We look for the pressure that brings the exciton binding energy of CSO (R3m) to 3.2 eV (tolerance 0.1 eV), calculating with HSE06+BSE in VASP. All calculations start from structures relaxed with HSE06+D3. Runs are restricted to 0, 1, 2 and 3 GPa, and no other settings can be requested.

Starting at 0 GPa, the result is 4.2 eV. 1 GPa is tried next and gives 3.6 eV. It was the only direction left, because the first run used an extreme setting and its value was too high.

From a linear estimate the target lies at about 1.7 GPa. Running at the nearest setting, 2 GPa, yields 3.2 eV. The result lies within the tolerance, and the search ends after three runs.